Finding the strain along [11-20] under uniaxial stress at which TiMoSeS (P3m1) reaches a given density

In this exercise we look for the strain along [11-20] under uniaxial stress at which TiMoSeS (P3m1) has a density of 6.997 g/cm³, within 0.005 g/cm³. The calculations are done with PBEsol in VASP 6.6.1. Only the settings -1.5, -0.75, 0, +0.75 and +1.5 % are open to calculation, so the search proceeds over this list alone.

We begin at 0 % and obtain 6.972 g/cm³. So far the value is too low. Since stretching a crystal usually lowers its density, the next setting should lie on the side that corrects this, and we therefore try -1.5 %, which gives 7.019 g/cm³.

Drawing a straight line through the last two results, we expect the target near -0.80 %. We therefore run at -0.75 %, the closest setting available, and obtain 6.995 g/cm³. This is within the tolerance of the target, so the search ends here.